# Locating the biaxial strain in the (001) plane at which NaLiIn4Ag2S8 (C2) reaches a set mean nearest-neighbour distance

At which biaxial strain in the (001) plane does the mean nearest-neighbour distance of NaLiIn4Ag2S8 (C2) reach 2.492 Å, within 0.001 Å? We answer this with PBEsol calculations in the unnamed plane-wave code. The available runs cover 0, +1.5, +3 and +4.5 % and no other settings.

The first run, at 0 %, gives 2.481 Å. Setting +1.5 % is tried next and gives 2.492 Å. The choice follows from the last result being too low, since stretching a crystal usually moves its atoms apart. With this, the target is met and the search is complete.